# Band gap of ZnSe (wurtzite) as a function of biaxial strain in the (10-10) plane

The runs below seek the biaxial strain in the (10-10) plane at which ZnSe (wurtzite) has a band gap of 1.80 eV, within 0.01 eV. All of them were carried out with r2SCAN in VASP 6.6.1. The calculations start from crystal structures that had previously been relaxed with PBE. The settings available for runs are -2.4, -1.2, 0, +1.2 and +2.4 %, and each run uses exactly one of them.

The first run, at 0 %, gives 1.76 eV. Being too low, this first value calls for a second run to find the direction. At +1.2 % the result is 1.62 eV. That step moved away from the target. The search therefore turns to the other side, and the run at −2.4 % yields 1.82 eV. Because the values at −2.4 % and 0 % lie on either side of the target, the next point is chosen at −1.2 %, between them. It gives 1.80 eV. That result lies close enough to the target of 1.80 eV, and no further runs were needed.

All of the runs discussed so far are collected in the following table, in the order in which they were made.

| strain (%) | band gap (eV) |
|---|---|
| 0 | 1.76 |
| 1.2 | 1.62 |
| −2.4 | 1.82 |
| −1.2 | 1.80 |